The aim was an in-plane stress of -2.098 GPa for ZrPt3Si3Ge (Pm), to within 0.400 GPa, by adjusting the biaxial strain in the (001) plane. The calculations used PBEsol in VASP 6.6.1. Calculations can only be run at the following settings: -2, -1, +1 and +2 %.

At -2 %, the calculation gives -4.140 GPa. At this point the result is too low. It is known that more stretching needs more tensile stress, so the search moves to -1 %. This gives -1.948 GPa. With the result inside the tolerance, the search stops at this point.